# Adjustment of biaxial strain in the (100) plane to set the mean nearest-neighbour distance of CsNbWO6 (Imma)

The biaxial strain in the (100) plane at which CsNbWO6 (Imma) has a mean nearest-neighbour distance of 2.0768 Å (tolerance 0.0020 Å) is determined from a series of PBEsol calculations with the unnamed code. Calculations are available only at 0, +1.5, +3 and +4.5 %.

The first run, at 0 %, gives 2.0601 Å. The result is too low. The next setting, +1.5 %, was taken on the side indicated by the fact that stretching a crystal usually moves its atoms apart. It gave 2.0774 Å.

This is within the tolerance of the target, and the search ends. The setting for exactly 2.0768 Å, interpolated from the runs, is about +1.45 %.